The task is to find the pressure that brings the lattice parameter a of GaInCu2O4 (C2/m) to 11.6963 Å within 0.0040 Å. I use MACE-MPA-0 in MACE for each run. Only the following settings can be computed: 0, 2.5, 5 and 7.5 GPa.

A first run at 0 GPa yields 11.7527 Å.

So far the value is too high. From physics, pressure usually shortens the lattice parameters. I therefore continue with 2.5 GPa, and the result is 11.7211 Å.

The straight line through the last two runs crosses the target at about 4.5 GPa. I therefore calculate at 5 GPa, the nearest setting, which yields 11.6936 Å.

I am now within the tolerance of the target and stop after three runs.